### Which of the crystals that contain tellurium has the wanted minimum direct gap

Which of 12 crystals that contain tellurium has a minimum direct gap of 1.3 eV, within 0.1 eV? The minimum direct gap is calculated with HSE06@PBE in GPAW, one candidate at a time. Before these calculations, the structures had been relaxed with PBE.

The mean atomic mass is known for every candidate. It is given below:

| candidate | structure | mean atomic mass (u) |
|---|---|---|
| Mg3Zn3TeSe3S2 | P31m | 58 |
| Lu4Te3O3 | Cm | 113 |
| Sr2TeCl2 | Ibam | 75 |
| B2TeS2 | I4_1md | 43 |
| GeSnTe2 | Cm | 112 |
| InSbTe3 | Cc | 124 |
| Ca2YInTe5 | P2_1 | 102 |
| Mg3Cd3Te5Se | P3m1 | 94 |
| ZrPbTe3 | P4mm | 136 |
| Zn3CdTe3S | Pm | 90 |
| NaSbTeSe | R3m | 88 |
| Pb3Te2Se | P-3m1 | 159 |

For crystals that contain tellurium, mean atomic mass and minimum direct gap mostly move in opposite directions in earlier results. A higher mean atomic mass thus points to a smaller minimum direct gap. This rule is limited to crystals that contain tellurium.

The search begins with Sr2TeCl2. The result is 3.4 eV.

Above target. We move to a higher mean atomic mass and calculate Pb3Te2Se, at 159 u. This gives 1.0 eV.

A straight line through the last two results puts the target at a mean atomic mass of about 148 u. Of the remaining candidates, ZrPbTe3 comes nearest, at 136 u. It gives 1.3 eV.

This is within the tolerance. The search is complete.